Locating a target density within crystals of three elements

Among 13 crystals of three elements, one with a density of 6.0 g/cm³, within 0.1 g/cm³, is sought. The density is calculated for one candidate at a time at the SevenNet-0 level with SevenNet.

For every candidate, the mean atomic mass is already available and is listed below.

| candidate | mean atomic mass (u) |
|---|---|
| ZnGeAs2 (P-4m2) | 72.0 |
| FeI3O9 (P6_3) | 44.7 |
| Pb2NCl (R-3m) | 116.0 |
| La2MgO4 (I4/mmm) | 52.3 |
| NbVSi4 (C2/m) | 42.7 |
| Al4Ni5Cu3 (P3m1) | 49.3 |
| MgCd3O4 (Cm) | 53.2 |
| ScInO3 (cubic perovskite) | 41.6 |
| HfMoO4 (P2_1/c) | 56.4 |
| LaNi2Si (R-3m) | 71.1 |
| PrAlSn (I4_1md) | 95.5 |
| TaO2F (P4/mmm) | 58.0 |
| TiAlO3 (R-3) | 24.6 |

Candidates are selected on the basis that, for crystals of three elements, earlier results mostly link a higher mean atomic mass with a higher density.

The search begins with FeI3O9, for which a density of 4.7 g/cm³ is calculated. The value falls short of the target, so a candidate with a higher mean atomic mass is chosen. For ZnGeAs2 (72.0 u), 5.1 g/cm³ is obtained. The result lies below the target, and the next candidate is therefore PrAlSn, whose mean atomic mass is higher at 95.5 u. A value of 6.0 g/cm³ is obtained. PrAlSn gives 6.0 g/cm³ and thus meets the target, so no further candidates are calculated after three runs.